The aim is to find, among 11 crystals of space group Cmcm that contain oxygen, one with a density of 4.801 g/cm³, within 0.090 g/cm³. Candidates are calculated one after another with MACE-MPA-0+D3(BJ) in MACE. The mean atomic mass is already known for every candidate:

| candidate | mean atomic mass (u) |
|---|---|
| MgSiO3 | 20.08 |
| MgAgPO4 | 32.45 |
| BaSrHf2O6 | 67.79 |
| KH2ClO | 18.51 |
| NbAuSe2O7 | 50.89 |
| NbAgSe2O7 | 42.79 |
| Y3NbO7 | 42.87 |
| Cs2PbO3 | 86.84 |
| Ge3N2O3 | 36.74 |
| CsAuO | 115.29 |
| La3NbO7 | 56.51 |

Previous results for crystals of space group Cmcm that contain oxygen suggest a link: a higher mean atomic mass mostly comes with a higher density. The choice of candidates follows this.

1. Ge3N2O3 is calculated first. The result is 5.589 g/cm³.
2. That is too high, so the next candidate has a lower mean atomic mass: MgSiO3, with 20.08 u. It gives 4.050 g/cm³.
3. A straight line through the last two results puts the target at a mean atomic mass of about 28.21 u. Of the remaining candidates, MgAgPO4 comes nearest, with 32.45 u, and gives 4.752 g/cm³.

This crystal is the one that was looked for, and the search ends after three runs.